### Screening crystals of two elements for a target effective electron mass

The aim of this numerical experiment is to find, among 13 crystals of two elements, one whose effective electron mass is 0.529 mₑ within 0.020 mₑ. The effective electron mass is calculated with r2SCAN in the unnamed code, one candidate at a time.

The following table lists the minimum direct gap of each candidate, as known from earlier calculations.

```
candidate  structure  minimum direct gap (eV)
Sn3N4          I-43d                      0.5
Si11Ge            R3                      1.2
CaS        rock salt                      3.6
CaO        rock salt                      4.6
Al2O3         Pna2_1                      6.0
CaSe       rock salt                      3.5
AcCl3         P6_3/m                      5.7
CaS2          I4/mmm                      1.8
CaTe       rock salt                      3.1
SrO        rock salt                      3.9
Sn3N4         P6_3/m                      0.5
SiO2            Imma                      6.2
SnC              R3m                      1.0
```

In earlier results for crystals of two elements, those with a larger minimum direct gap have mostly shown a larger effective electron mass too, and the selection of candidates relies on this.

The first candidate is CaS, for which the effective electron mass comes out as 0.422 mₑ.

This is too low, so the next candidate should have a larger minimum direct gap. We choose CaO, whose minimum direct gap is 4.6 eV, and obtain 0.566 mₑ.

By a straight line through the last two results, the target lies near a minimum direct gap of 4.3 eV. SrO comes closest among the rest (3.9 eV) and gives 0.516 mₑ.

This crystal thus meets the target within the tolerance, which concludes the search after three runs.